Question: at which biaxial strain in its plane does WMoS4 (single layer) reach an electron affinity of 3.808 eV, to within 0.020 eV? The answer comes from RPBE calculations run in PySCF. All geometries were relaxed with PBE first, and the values here were calculated on those. The available runs cover -1.5, -0.75, 0, +0.75 and +1.5 %, and nothing in between or beyond.

A first calculation at -1.5 % comes out at 3.750 eV. At the end of the range, the first run gave a value that is too low. That leaves settings on one side only. Next is 0 %, which gives 3.933 eV.

A straight line through the last two runs reaches the target at about -1.02 %. The nearest available setting is -0.75 %, which gives 3.818 eV. This is close enough to the target of 3.808 eV, and the search ends after three runs.

The table below lists every run from the text above, from first to last.

```
strain (%)  electron affinity (eV)
-1.5                         3.750
0                            3.933
-0.75                        3.818
```